Which of 16 crystals that contain carbon has a density of 3.550 g/cm³, within 0.400 g/cm³? The density is calculated with MACE-MPA-0 in MACE 0.3.16, one candidate at a time. The mean atomic mass of each candidate is already known and is listed below.

\begin{tabular}{lrr}
\hline
candidate & structure & mean atomic mass (u) \\
\hline
Si5GeC4 & P3m1 & 26 \\
Sn3C & R3m & 92 \\
TiWC & R3m & 81 \\
Li6CS & P-6m2 & 11 \\
Si5C3 & R3m & 22 \\
V3Ge2Sn2C3 & P3m1 & 57 \\
Ti8Al2C3N3 & P-3m1 & 32 \\
HfFe2C & Heusler & 76 \\
ZrHf4C4O & R3m & 87 \\
Sn4C3O & R-3m & 66 \\
TiHgCO & P3m1 & 69 \\
Si2CN4 & Aea2 & 18 \\
TaSiC2 & Pmm2 & 58 \\
Zr4TaC5 & I4/mmm & 61 \\
Ti4WC5 & R-3m & 44 \\
TiAl3C3 & P6\_3/mmc & 24 \\
\hline
\end{tabular}

For crystals that contain carbon, earlier results indicate that the mean atomic mass and the density tend to rise together: a higher mean atomic mass mostly means a higher density. The choice of candidates follows this.

The search starts with Sn4C3O, which gives a density of 7.824 g/cm³. This is too high, so a crystal with a lower mean atomic mass is next: Ti8Al2C3N3, whose mean atomic mass is 32 u. It gives 4.561 g/cm³. The last two results, joined by a straight line, point to a mean atomic mass of about 21 u. Running Si5C3 (22 u), the nearest remaining, gives 2.992 g/cm³. A straight line through the last two results puts the target at a mean atomic mass of about 26 u. Of the candidates left, Si5GeC4 comes nearest (26 u), and it gives 3.470 g/cm³. With a value of 3.470 g/cm³, Si5GeC4 meets the target of 3.550 g/cm³, after four runs in total.